**Searching crystals that contain sodium for a crystal with a chosen minimum optical phonon frequency**

One of 11 crystals that contain sodium is wanted with a minimum optical phonon frequency of 63.4 cm⁻¹, within 4.0 cm⁻¹. Candidates are calculated one at a time with PET-OMat-S, using UPET 0.3.1.

For every candidate, the bulk modulus is known from previous calculations, as the following table shows.

```
candidate    structure  bulk modulus (GPa)
Na4HgSb2          R-3m                16.4
NaLiGa8           C2/m                39.3
Na5Sr2Bi3       I4/mmm                17.5
Na3Sb         P6_3/mmc                17.9
Na2Al2SiPb        P4mm                30.7
NaLiNi2O4         C2/m               105.5
NaYNi4Si2        P-6m2                61.9
NaCo4Sb12         Im-3                80.0
NaCuSe          P4/nmm                41.4
Th3Na       Cu3Au type                44.3
NaLi2As        Heusler                33.4
```

Earlier results for crystals that contain sodium offer a useful guide: among them, a higher bulk modulus mostly goes with a higher minimum optical phonon frequency. That pattern shapes the choice of which candidate to try.

The calculation begins with Na5Sr2Bi3 and returns 16.7 cm⁻¹. The value lies below the target. A higher bulk modulus is needed, and Th3Na, with 44.3 GPa, gives 62.0 cm⁻¹. With that, the target of 63.4 cm⁻¹ is met within the tolerance, and the search has found its crystal after two runs.